Which of 11 crystals of space group Cm that contain arsenic has a band gap of 0.58 eV, within 0.06 eV? We calculate the band gap candidate by candidate with r2SCANh in VASP 6.6.1. The crystal structures stem from an earlier relaxation with r2SCAN.

The mean atomic mass is already known for every candidate. The table lists it:

```
candidate,mean atomic mass (u)
TaNbAsP,94.9
GaIn5Sb3As3,102.8
AlGaIn4As6,83.8
Al3Ga3Sb2As4,69.4
Ta3Nb3AsP5,87.6
AlGa3InAs4P,68.2
Ta3Nb3As5P,102.3
AlGa2In2As4P,72.7
AlGaIn3As4P,77.2
TaNbAs2,105.9
Al5GaSb2As4,62.3
```

Among crystals of space group Cm that contain arsenic, a higher mean atomic mass has mostly gone together with a smaller band gap in earlier results, and the search makes use of this.

We start with TaNbAsP. The calculation gives 0.00 eV. Since the result is too low, we go to a lower mean atomic mass: AlGaIn4As6, at 83.8 u, gives 0.91 eV. A linear estimate from the last two results places the target near a mean atomic mass of 87.8 u. We take Ta3Nb3AsP5, the closest remaining candidate at 87.6 u, and obtain 0.00 eV. We end the search after three runs with no crystal found. Applied to the values obtained, the rule that guides the search requires a mean atomic mass between 83.8 u and 87.6 u. All untried candidates lie outside this window. The closest value is AlGaIn4As6's, 0.91 eV.